Progress on finding the thickness of a film with (010) faces that gives ZrSiGe (Fdd2) the wanted density of states near the Fermi level

For ZrSiGe (Fdd2) we set out to find the thickness of a film with (010) faces at which its density of states near the Fermi level reaches 0.59 states/eV per atom, within 0.01 states/eV per atom, by calculation with optB88-vdW in SIESTA 5.4.2. We took the crystal structures as relaxed earlier with PBE. Only the settings 4.6, 6.8, 9.1 and 11.4 Å were available for runs, and no values between them have been computed.

The first run, at 11.4 Å, gave 0.52 states/eV per atom. After the first run, made at an extreme of the range, came out too low, the direction of the search was fixed, and the following run at 6.8 Å produced 0.68 states/eV per atom. Since the results at 6.8 Å and 11.4 Å bracket the target, the next run was placed at 9.1 Å, in between, and gave 0.59 states/eV per atom. Since this is within the tolerance, the search was complete.

The runs discussed in this report are summarised below, arranged in the order in which they were performed.

| thickness (Å) | DOS within 0.2 eV of the Fermi level (states/eV per atom) |
|---|---|
| 11.4 | 0.52 |
| 6.8 | 0.68 |
| 9.1 | 0.59 |